# Required pressure for a given lattice parameter a of CdSe (zinc blende)

The question is at which pressure the lattice parameter a of CdSe (zinc blende) reaches 5.956 Å, within 0.010 Å. I answer it with PBEsol calculations in Quantum ESPRESSO. Runs are available only at 0, 2, 4, 6 and 8 GPa.

Starting point: 0 GPa, with a result of 6.089 Å. The value so far is too high. Since pressure usually shortens the lattice parameters, I moved to 2 GPa, which gave 6.020 Å.

A linear estimate from the last two points puts the target near 3.9 GPa. I ran the closest setting, 4 GPa, and got 5.958 Å. That is within tolerance, so I stopped there.